This search looks for the biaxial strain in the (010) plane that brings the density of BaTiSO2 (Pmm2) to 4.99 g/cm³ within 0.01 g/cm³, using Quantum ESPRESSO with PBEsol. You can choose from -2.4, -1.6, -0.8 and 0 %. Other settings cannot be run.

The first run, at 0 %, gives 4.79 g/cm³.

The current result is too low. It is known that stretching a crystal usually lowers its density, so the search continues with -1.6 %. This gives 4.92 g/cm³.

From the last two runs, a linear estimate lands at about -2.46 %. The closest setting we have is -2.4 %. There the value is 4.99 g/cm³.

The result falls within the tolerance, which completes the search.

The runs described above are collected below in the order they were made.

```
strain (%)  density (g/cm³)
0                      4.79
-1.6                   4.92
-2.4                   4.99
```